Screening crystals of space group P2_1/m for a chosen longitudinal speed of sound

I go through 8 crystals of space group P2_1/m one by one, calculating the longitudinal speed of sound with PET-OMat-S in UPET 0.3.1, until one is within 0.060 km/s of 6.399 km/s. Earlier calculations give the following mean nearest-neighbour distance for the candidates:

```
candidate  mean nearest-neighbour distance (Å)
RuRe3                                   2.7049
HfTaNbN3                                2.1956
Cu3Ag3Sn2                               2.6919
Si2PbN4                                 1.7927
Co2NiPd                                 2.4806
AlCo2Ni                                 2.4378
NiIrGe2                                 2.4380
AgMo                                    2.6626
```

Earlier results for crystals of space group P2_1/m show that those with a larger mean nearest-neighbour distance mostly have a lower longitudinal speed of sound. I use this to choose the next candidate.

Run 1 is Cu3Ag3Sn2, giving 3.528 km/s. The result is too low. Next is Si2PbN4, with a mean nearest-neighbour distance of 1.7927 Å, which is smaller. It gives 6.427 km/s. This crystal meets the target of 6.399 km/s, and the search is over.